# Finding a crystal with a wanted density among crystals that contain sodium

This search goes through 10 crystals that contain sodium to find one with a density of 4.987 g/cm³, within 0.090 g/cm³. The density is calculated with PBE+D3(BJ) in SIESTA 5.4.2, one candidate at a time.

The following table shows the mean atomic mass of each candidate, known in advance.

\begin{tabular}{lr}
\hline
candidate & mean atomic mass (u) \\
\hline
KBaNaSnO4 (P-1) & 47.8 \\
BaNa2SnO4 (C2/m) & 45.8 \\
K3Ba2NaSn2O8 (P1) & 48.8 \\
NaLi3Br4 (Pm-3m) & 45.4 \\
Na2BrCl (R-3m) & 40.3 \\
Na2Bi2SO3 (Imm2) & 68.0 \\
NaNO3 (R-3c) & 17.0 \\
Ba2NaLiSb2 (P-62m) & 91.4 \\
Ba2NaLiAs2 (P-62m) & 75.7 \\
Na2Cd3Te4 (P-43m) & 99.3 \\
\hline
\end{tabular}

What do earlier results for crystals that contain sodium tell us? Mostly, a higher mean atomic mass goes together with a higher density, and we will let this guide the choice.

1. Starting with NaNO3, the calculation yields 2.256 g/cm³.
2. Because the result is too low, we choose Ba2NaLiSb2, whose mean atomic mass of 91.4 u is higher. Its result is 4.635 g/cm³.
3. This is too low, so a crystal with a higher mean atomic mass is taken next: Na2Cd3Te4, with 99.3 u. It gives 4.991 g/cm³.

That does it: Na2Cd3Te4 gives 4.991 g/cm³, within range of 4.987 g/cm³, after three runs.